Which of 11 crystals of four elements has a mean nearest-neighbour distance of 2.52 Å, within 0.02 Å? To answer this, the mean nearest-neighbour distance is calculated candidate by candidate at the PBE level using VASP. For each candidate, the mean atomic mass is available in advance and is shown below.

| candidate | mean atomic mass (u) |
|---|---|
| YSc2BiO6 (P-3m1) | 48 |
| KHf2BiSe6 (P4/mmm) | 108 |
| ZnTl2SiS4 (C2/m) | 79 |
| Zn2PbBiP (P4mm) | 116 |
| AlGaInSb3 (Cm) | 96 |
| GaIn2Sb2As (Pm) | 103 |
| Ti2AlMoC2 (P6_3mc) | 40 |
| La2FeMoSi2 (P-4m2) | 81 |
| Fe3Mo3GeSn (Pm) | 81 |
| Y6GaInN8 (C2/m) | 52 |
| Li4CuAgP2 (R3m) | 33 |

Previous results for crystals of four elements reveal a positive correlation: those with a higher mean atomic mass mostly exhibit a larger mean nearest-neighbour distance. This informs the order of evaluation. For the first candidate, Fe3Mo3GeSn, the calculated mean nearest-neighbour distance is 2.59 Å. Since the result lies above the target, the next candidate should have a lower mean atomic mass. The choice is ZnTl2SiS4 (79 u), giving 2.50 Å. Agreement with 2.52 Å is achieved within the tolerance, identifying this crystal as the one sought.